The density of ScN (rock salt) was calculated with VASP at the PBEsol level for several values of the pressure, until a value of 4.404 g/cm³ was reached within 0.006 g/cm³. No runs are possible at settings other than 0, 1.5, 3 and 6 GPa.

The search was started at 0 GPa, where 4.377 g/cm³ was found.

The value obtained so far was too low. Since pressure raises the density, the search moved to 1.5 GPa, which gave 4.408 g/cm³. This is within the tolerance, and the search was therefore ended.